Problem: at which biaxial strain in its plane does the band gap of SnSe (single layer) reach 1.13 eV, within 0.01 eV? We answer this with calculations using PBE in FLEUR. Only the settings 0, +0.75, +1.5 and +2.25 % are available for the calculations.

At 0 %, the calculation gives 0.92 eV. A first result below the target at the outermost setting leaves only one direction open. The search therefore turns to +1.5 % and finds 1.07 eV. A straight line through the last two runs reaches the target at about +2.10 %. The nearest available setting is +2.25 %. It gives 1.13 eV. The value matches the target within the tolerance. The search is complete after three runs.